For V2MoO8 (Cmm2), we look for the strain along [100] under uniaxial stress that brings the mean nearest-neighbour distance to 1.7211 Å, allowing a deviation of 0.0006 Å, and we do so by running PBEsol calculations in GPAW 26.7.0. Here the choice is limited: a run can be performed at -1.5, -0.75, 0, +0.75 and +1.5 %, and at no other setting.

The search opens with a run at 0 %, which gives 1.7243 Å.

To correct a value that is too high, we use the fact that stretching a crystal usually moves its atoms apart. It points to -0.75 % as the next setting, for which we find 1.7213 Å. This meets the target of 1.7211 Å within the tolerance, which brings the search to an end.